We search for the pressure that brings the mean nearest-neighbour distance of LaNbSe4 (P-4m2) to 2.741 Å, with a tolerance of 0.002 Å. Each run uses PBEsol in SIESTA 5.4.2. Only the settings 0, 1.5, 3 and 4.5 GPa are available for runs.

At 0 GPa, the first calculation yields 2.765 Å.

The value so far is too high. Since pressure usually brings the atoms closer together, the next run uses 3 GPa. It gives 2.741 Å.

The deviation from the target of 2.741 Å is within the tolerance, so no further runs are needed.